The search is among 11 crystals that contain gallium. The target is an effective hole mass of 2.043 mₑ, within 0.090 mₑ. Calculations are made singly, with PBEsol in GPAW 26.7.0. The crystal structures were relaxed beforehand with PBE. This is a different method.

Values of minimum direct gap from earlier calculations are available for all candidates. They are shown here.

| candidate | structure | minimum direct gap (eV) |
|---|---|---|
| ScGa2InO6 | P-3m1 | 2.0 |
| ScAl2GaN4 | P4mm | 0.7 |
| YAlGa2N4 | Pm | 2.1 |
| GaIn2BiSe6 | R3 | 0.9 |
| YSc2GaN4 | P4mm | 0.4 |
| GaAlAs2 | P-4m2 | 0.8 |
| Al5GaSb6 | P3m1 | 0.6 |
| YGaN2 | Cm | 1.9 |
| GaAlSb2 | Pmc2_1 | 0.3 |
| GaAlP2 | P3m1 | 1.5 |
| YGa2N3 | P3m1 | 1.5 |

Among crystals that contain gallium, a larger minimum direct gap has mostly been found together with a larger effective hole mass. The choice of candidates is guided by this.

The first candidate is GaAlAs2. Its effective hole mass comes out as 0.129 mₑ.

The value is too low. The next candidate, ScGa2InO6, has a larger minimum direct gap (2.0 eV). For it, 2.059 mₑ is obtained.

The crystal sought has therefore been found.